We seek the pressure at which Ga2In3BN6 (P3m1) attains a mean nearest-neighbour distance of 1.8947 Å to within 0.0010 Å, determining it through PET-OMAD-S calculations in UPET. In practice this question can only be addressed at 0, 2.5, 5 and 7.5 GPa, since these are the only settings at which runs are possible.

The opening run is made at 0 GPa and returns 1.9115 Å.

The result so far was too high, and since pressure usually brings the atoms closer together, the next run used 5 GPa, which gave 1.8954 Å. This lies within the tolerance, and the search ended there.